The task was to find the share of Zn replaced by Cd that brought the density of BaZnSeO (Pm) to 5.452 g/cm³, within 0.020 g/cm³. Each run was an r2SCAN calculation done in the unnamed code. We could only run calculations at 0, 50, 75 and 100 %, so we limited the search to these settings.

The first run, at 50 %, gave 5.655 g/cm³. That was too high. To learn which way the value changed, we ran a second calculation at 0 %, which gave 5.466 g/cm³. This met the target of 5.452 g/cm³ within the tolerance, so we stopped.